Here is the question. Which of these 8 crystals of space group Cmm2 has an effective electron mass of 0.255 mₑ, within 0.010 mₑ? We calculate the effective electron mass one candidate at a time, with LDA in GPAW. From earlier calculations, we already know the band gap of each candidate. Here they are.

| candidate | band gap (eV) |
|---|---|
| ZnCd3Te2Se2 | 0.42 |
| HfSiGe2O8 | 2.40 |
| TiGeSn2O8 | 1.86 |
| Y3In5N8 | 1.18 |
| ZrGeSn2O8 | 2.15 |
| Al3GaSb2As2 | 0.43 |
| SiGe2SnO8 | 2.00 |
| SiGeSn2O8 | 1.79 |

Here is a rule of thumb for crystals of space group Cmm2. When the band gap is larger, the effective electron mass is mostly larger, too. Earlier results support this, and we use it to choose. Take TiGeSn2O8 first. It gives 0.945 mₑ. Above target. We go to ZnCd3Te2Se2, with its smaller band gap of 0.42 eV, and get 0.048 mₑ. The result is too low, so the next band gap should be larger. Y3In5N8 has 1.18 eV. It gives 0.183 mₑ. A linear estimate from the last two points says the band gap should be about 1.59 eV. The closest remaining candidate is SiGeSn2O8, with 1.79 eV. Its result is 0.256 mₑ. This is close enough to 0.255 mₑ. So this crystal is the one we wanted.